This section asks one question. What biaxial strain in the (001) plane gives ZnAl2P2I2 (C2) a minimum direct gap of 1.637 eV, within 0.010 eV? Runs with PBE in VASP settle it. The available settings are -2, -1, 0, +1 and +2 %. No others can be used.

At 0 %, the first run yields 1.595 eV.

This lies below the target. To learn which way to go, a second run follows at −1 %. It yields 1.670 eV.

The search ends without a match. The settings −1 % and 0 % are neighbours, and the target of 1.637 eV lies between their results. Neither result is within the tolerance. The closest is −1 %, with 1.670 eV. A straight line between the two results reaches the target at about −0.6 %.